## Formation energy screening of crystals of four elements against a target value

This section searches 14 crystals of four elements for one with a formation energy of -0.42 eV/atom within 0.10 eV/atom. Each candidate's formation energy is calculated in turn with PBE, using CP2K 2026.2. Earlier calculations give the following values of mean nearest-neighbour distance for the candidates.

```
candidate    structure  mean nearest-neighbour distance (Å)
Li2ZrWO6            R3                                1.961
Ca2HfSnO6         P4mm                                2.116
GaInSbN            R3m                                2.221
GeSnPbC            R3m                                2.393
ScAl2InO6           R3                                1.941
CsTlBrCl          P4mm                                3.230
Ba3ZrTi2O9      P4/mmm                                2.194
ZrTi2MoC4         P2/m                                2.184
HfCoPt2Si4          Pm                                2.388
ScAlBi2O6        P-6m2                                2.069
LiZr2SbO6       P4/mmm                                2.226
Na2TaNbO6           R3                                2.022
Ta3Pt3SiGe2        P-6                                2.507
HfZn2GeO6           R3                                1.962
```

The choice is guided by earlier results for crystals of four elements, in which a larger mean nearest-neighbour distance usually accompanies a higher formation energy.

A first calculation, for GeSnPbC, returns 0.76 eV/atom. Since the result is above the target, Ca2HfSnO6 is chosen next for its smaller mean nearest-neighbour distance of 2.116 Å. Its result is -2.66 eV/atom. Linear estimate from the last two results: mean nearest-neighbour distance about 2.297 Å. Closest remaining candidate: LiZr2SbO6, at 2.226 Å. Result: -2.32 eV/atom. With the value below the target, a candidate with a larger mean nearest-neighbour distance is needed, and HfCoPt2Si4 (2.388 Å) gives -0.47 eV/atom. This meets the target of -0.42 eV/atom to within tolerance, and the search among the crystals ends.